# Finding the biaxial strain in the (001) plane that gives GeO2 (rutile) a chosen in-plane stress

This search looks for the biaxial strain in the (001) plane that gives GeO2 (rutile) an in-plane stress of -6.177 GPa, to within 0.600 GPa. Each run is a PBEsol calculation in Quantum ESPRESSO. The possible settings are -1.6, -0.8, +0.8 and +1.6 %. Values between them were not calculated.

The first run, at +1.6 %, gives 5.132 GPa. The last result was too high. In general, more stretching needs more tensile stress. This led to +0.8 % as the next setting, with a result of 2.697 GPa.

A linear estimate from the last two runs puts the target near -2.12 %. The closest setting is -1.6 %, which gives -6.255 GPa. This is within the tolerance, and the search ended.